Which of 9 crystals of two elements has a density of 8.020 g/cm³, within 0.300 g/cm³? The density is calculated with PBEsol in the unnamed plane-wave code, one candidate at a time. The mean atomic mass of each candidate is already known. The table lists it.

| candidate | mean atomic mass (u) |
|---|---|
| In4Ni (Ccce) | 103.6 |
| Nb3Au (Pm-3n) | 118.9 |
| Al7Pb (P4/mmm) | 49.5 |
| TiAl (I4_1/amd) | 37.4 |
| NbB (Cmcm) | 51.9 |
| NaIn2 (P6_3/mmc) | 84.2 |
| GaCu2 (I4/mmm) | 65.6 |
| Ta2Nb3 (R-3m) | 128.1 |
| NiPt4 (R-3m) | 167.8 |

Among crystals of two elements, earlier results link a higher mean atomic mass to a higher density in most cases. This guides the search.

We start with Nb3Au. The calculated density is 11.405 g/cm³. Since the result is too high, NaIn2 comes next. Its mean atomic mass of 84.2 u is lower. The calculation gives 5.426 g/cm³. The last two results define a straight line. It meets the target at a mean atomic mass of about 99.3 u. In4Ni, at 103.6 u, is nearest among those left. It yields 7.845 g/cm³. This meets the target of 8.020 g/cm³, so the search ends here.